**Screening of crystals that contain tantalum for a target Debye temperature**

A Debye temperature of 532 K, within 10 K, is the target for a search among 15 crystals that contain tantalum. Each candidate is calculated in turn with r2SCAN in the unnamed code. The mean atomic mass is already known for each candidate and is listed below.

| candidate | structure | mean atomic mass (u) |
|---|---|---|
| Hf2TaNbC4 | P4/mmm | 85 |
| TaInO4 | P2/c | 60 |
| TaW2N3 | P-62m | 98 |
| Ta8Cr | I4/mmm | 167 |
| TaGaCd2As4 | Pmm2 | 97 |
| TaAl5CuW | P4/mmm | 70 |
| TiTaSi2 | R-3m | 71 |
| TaRh3 | Cu3Au type | 122 |
| HfTaNb2C4 | P4/mmm | 74 |
| HfTa3C4 | I4/mmm | 96 |
| Ta3MoC2 | P3m1 | 110 |
| TaWGe | I4mm | 146 |
| TaW2 | I4/mmm | 183 |
| Hf3TaSiC | Aem2 | 126 |
| Ta2Nb3 | R-3m | 128 |

For crystals that contain tantalum, earlier results indicate that the Debye temperature is mostly lower where the mean atomic mass is higher. Candidates are chosen accordingly.

The search starts with TaRh3, which gives 464 K. As the last value lies below the target, TaW2N3, with a lower mean atomic mass of 98 u, follows. It yields 537 K. This crystal is therefore the one sought, and the search ends after two runs.